The problem is to find the biaxial strain in the (0001) plane at which the density of Zr4AlCdC2 (P-6m2) reaches 6.199 g/cm³, within 0.010 g/cm³. Calculations with PBE in VASP 6.6.1 are used to answer it. Runs may be carried out at -1.5, -0.75, 0, +0.75 and +1.5 %, and at no other settings.

The first run, at 0 %, gives 6.101 g/cm³. We know from physics that stretching a crystal usually lowers its density. With the present value too low, the appropriate next setting is -1.5 %, and the calculation there gives 6.237 g/cm³.

A straight line through the last two runs reaches the target at about -1.08 %. The nearest available setting is -0.75 %, which gives 6.168 g/cm³. We conclude that the target of 6.199 g/cm³ cannot be met with the available settings. It falls between the results for -1.5 % and -0.75 %, neighbours in the list, and both miss the tolerance. The closest result, 6.168 g/cm³, belongs to -0.75 %. A linear fit between the two points reaches the target at about -1.09 %.